# Worked example: the strain along [1-100] under uniaxial stress at which K2Sn2SbAs (P3m1) reaches a given minimum direct gap

We wish to know the strain along [1-100] under uniaxial stress at which the minimum direct gap of K2Sn2SbAs (P3m1) comes to 0.256 eV, give or take 0.008 eV. Calculations with LDA, carried out in PySCF, will settle the question. All geometries were taken from earlier relaxations with PBE. Runs are available at -2, -1, 0, +1 and +2 % only, so the answer must be sought among these settings.

The first run, at 0 %, gives 0.376 eV. Since the result is too high and its trend is not yet known, a second calculation is carried out at -1 %, giving 0.369 eV. Since the last step helped without reaching the target, we carry on to -2 % and find 0.260 eV. This is within the tolerance, so the search stops here.